Calculations with r2SCAN+D3(BJ) in the unnamed code are used to search 10 films that contain oxygen for one whose electron affinity comes to 4.242 eV, allowing a deviation of 0.200 eV, with one candidate calculated at a time. The geometries were not relaxed anew here, but taken from an earlier relaxation with r2SCAN. The band gap of each candidate, known from earlier calculations, is listed in the following table.

| candidate | crystal structure | film | band gap (eV) |
|---|---|---|---|
| Zn2CuAs2O8(001) | P-1 | 6.3 Å | 1.68 |
| SrBiClO2(100) | Cmcm | 11.4 Å | 2.08 |
| SrBiIO2(100) | Cmcm | 8.8 Å | 1.37 |
| Nb2Cu3O8(001) | P-1 | 17.3 Å | 0.78 |
| LuGaO3(11-20) | R3c | 8.1 Å | 3.10 |
| KSbO3(10-11) | R-3 | 18.2 Å | 3.21 |
| La3LuO6(010) | Cm | 3.8 Å | 3.20 |
| Sr2GaSbO6(100) | I4/m | 5.5 Å | 2.51 |
| Al2Ga2GeO8(001) | C2/m | 22.9 Å | 2.19 |
| Sr2HfSiO6(110) | Fm-3m | 5.5 Å | 2.02 |

Previous results for films that contain oxygen suggest an opposing trend: where the band gap is larger, the electron affinity is mostly smaller, and the search draws on this.

1. The first crystal calculated is Sr2GaSbO6(100), which gives 2.930 eV.
2. The result is too low, so a candidate with a smaller band gap is needed, and Sr2HfSiO6(110), at 2.02 eV, gives 2.836 eV.
3. This result for Sr2HfSiO6(110) departs from the expected trend and moves away from the target, a sign that other factors besides the band gap play a part. The search is therefore continued. With the value too low, the next choice is SrBiIO2(100), which has a smaller band gap of 1.37 eV and gives 4.380 eV.

It follows that this is the crystal being looked for, found after three runs.